Here the question is which of 11 crystals of space group Pmm2 that contain sulfur gives a formation energy of -0.407 eV/atom. A deviation of 0.040 eV/atom is allowed. The formation energy is calculated candidate by candidate, using PBE in the unnamed code. We start from known values. Earlier calculations give the volume per atom of all candidates, listed here.

| candidate | volume per atom (Å³) |
|---|---|
| MgZn2S3 | 21.1 |
| Zr3HfS8 | 20.8 |
| Hf3TiS8 | 26.5 |
| NaAsTeS | 25.7 |
| ZnCd3SeS3 | 25.3 |
| Zr2HfGeS8 | 26.6 |
| TiSnPb2S6 | 26.6 |
| ZnCd3S4 | 24.4 |
| NaSbTeS | 27.3 |
| NaBiTeS | 28.6 |
| Pb4Te2SeS | 32.0 |

Earlier results for crystals of space group Pmm2 that contain sulfur show a trend. Those with a larger volume per atom mostly have a higher formation energy. This guides the choice.

First comes Zr3HfS8. Its result is -1.338 eV/atom. This lies below the target. A larger volume per atom should help. NaSbTeS is taken next, with a volume per atom of 27.3 Å³. The result is -0.432 eV/atom. This crystal meets the target of -0.407 eV/atom. The search is complete.